## Search over share of Bi replaced by Sb for a target mean nearest-neighbour distance in Bi6Te5Se (P3m1)

At which share of Bi replaced by Sb does the mean nearest-neighbour distance of Bi6Te5Se (P3m1) come to 3.013 Å, within 0.004 Å? We answer this with PBE+D3(BJ) runs in Quantum ESPRESSO 7.5. The setup allows runs at 0, 16.7, 66.7, 83.3 and 100 % and at no other settings.

First run at 0 %: 3.084 Å. The value from the first run, at an end of the range, is too high. The search therefore continues on the remaining side with 16.7 %, and the result is 3.067 Å.

The linear estimate from the last two runs points to 70 %. We run at 66.7 %, the closest setting we have, and get 3.026 Å. From the last two runs a straight line gives roughly 83 %. We take 83.3 % as the nearest setting. Result: 3.012 Å. That lies close enough to 3.013 Å, and the search ends after four runs.